## Searching crystals that contain carbon for a chosen mean nearest-neighbour distance

Candidates are calculated one after another until one has a mean nearest-neighbour distance of 2.202 Å, within 0.020 Å. The pool holds 11 crystals that contain carbon. The method is r2SCAN in the unnamed plane-wave code.

Already known for all candidates is the mean atomic mass. It appears in the table.

```
candidate   structure  mean atomic mass (u)
Hf2PbC       P6_3/mmc                144.05
HfTi3Al2C2       P3m1                 50.01
SiPb5C2          P3m1                136.01
Ta4BC          P4/mcc                124.44
HfTa2NbC4        C2/m                 85.17
Ti2MoCN2         I4mm                 38.62
Ge2Sn3C          P3m1                 85.57
Ta2NbC3          Immm                 81.81
MgSn3C4N8        R-3m                 33.78
TiNb2CN2        P-6m2                 45.62
TiTaCN           Pmm2                 63.71
```

Among crystals that contain carbon, a higher mean atomic mass mostly goes with a larger mean nearest-neighbour distance. This rule comes from earlier results. It is used to pick the next candidate.

The search starts with HfTa2NbC4. The result is 2.235 Å.

This is above the target. The next candidate should have a lower mean atomic mass. The choice is Ta2NbC3 (81.81 u), which gives 2.226 Å.

The value is too high. The search moves to a lower mean atomic mass. For TiTaCN, with 63.71 u, the result is 2.197 Å.

This result meets the target of 2.202 Å. The search ends with this crystal.